The search covers 9 crystals that contain aluminium for a band gap of 0.69 eV, within 0.09 eV. Each candidate is run separately with MS2 in GPAW. Relaxation of the structures was done earlier with PBE, not with the method used here.

Below, the mean atomic mass of each candidate, known in advance.

| candidate | structure | mean atomic mass (u) |
|---|---|---|
| AlGaIn2O6 | P-6m2 | 42.23 |
| Y2AlBN4 | Cm | 33.95 |
| GaAlSb2 | Pmc2_1 | 85.06 |
| YAlO3 | P6_3/mmc | 32.78 |
| AlGa2SbAs2 | I-4m2 | 73.01 |
| ScAlBr2Cl4 | P-1 | 46.69 |
| AlIn3P4 | P-43m | 61.92 |
| AlGaO3 | P6_3/mmc | 28.94 |
| Al2CuIr | P4/mmm | 77.43 |

The choice is guided by earlier results for crystals that contain aluminium: a higher mean atomic mass has mostly come with a smaller band gap.

1. First candidate: YAlO3, with a band gap of 3.85 eV.
2. The result is too high. Next comes GaAlSb2, whose mean atomic mass is higher (85.06 u). It gives 0.73 eV.

The result meets the target of 0.69 eV, which ends the search with this crystal.